At what share of As replaced by P does the lattice parameter a of InAs (zinc blende) come to 6.09 Å, within 0.01 Å? Calculations with PBEsol+D3 in SIESTA answer this. The available settings are limited to 0, 25, 50, 75 and 100 %.

Starting at 50 %, the result is 5.98 Å.

That is too low, and a single run doesn't tell us which way to go, so a second run is made at 0 %. It gives 6.09 Å. That is within the tolerance, so the search ends here.